**Gallium-doped crystals screened for a target substitution energy**

Among 15 gallium-doped crystals, one with a substitution energy of 0.989 eV to within 0.070 eV was sought. Candidates were calculated one at a time with PBEsol in Quantum ESPRESSO.

The change in volume per atom of each candidate, known from earlier calculations, is listed in the following table.

```
candidate  crystal structure                      defect  change in volume (%)
MgGeAs2                I-42d  Ga-doped, cell of 32 atoms                 0.059
InF3                    R-3c  Ga-doped, cell of 32 atoms                -3.386
SiC                   P6_3mc  Ga-doped, cell of 32 atoms                 1.169
Li2InPd                F-43m  Ga-doped, cell of 32 atoms                -1.710
SrAlSi                 P-6m2  Ga-doped, cell of 24 atoms                -0.449
RuSi                   P2_13  Ga-doped, cell of 32 atoms                 0.497
MgZn2S3                  R3m  Ga-doped, cell of 24 atoms                 1.989
Zn3CdO4                 P3m1  Ga-doped, cell of 32 atoms                 0.413
WSi2                  I4/mmm  Ga-doped, cell of 27 atoms                 0.615
SiGeSn2O8               Cmmm  Ga-doped, cell of 48 atoms                 0.603
AlCu                    R-3m  Ga-doped, cell of 32 atoms                 0.113
KCdSb                 P4/nmm  Ga-doped, cell of 24 atoms                 0.227
AlInAs2                P-4m2  Ga-doped, cell of 32 atoms                -1.324
ZnSiN2                   R3m  Ga-doped, cell of 28 atoms                 0.964
TaNbSi2C4               P3m1  Ga-doped, cell of 32 atoms                 1.086
```

Since, for gallium-doped crystals, a larger change in volume per atom has mostly been found together with a higher substitution energy, this trend served as a guide for the choice.

First in line is Ga-doped AlCu, yielding 0.155 eV. Below target. Next is Ga-doped SiC, chosen for its larger change in volume per atom (1.169 %), with the result 2.581 eV. The linear estimate based on the last two results is a change in volume per atom of about 0.476 %. Of the candidates not yet calculated, Ga-doped RuSi (0.497 %) lies nearest and yields 0.871 eV. A linear estimate from the last two results places the target near a change in volume per atom of 0.543 %, so Ga-doped SiGeSn2O8, at 0.603 % the closest among those left, is calculated next. It yields 0.944 eV. Hence this crystal is the one being looked for, and no further candidates need to be examined.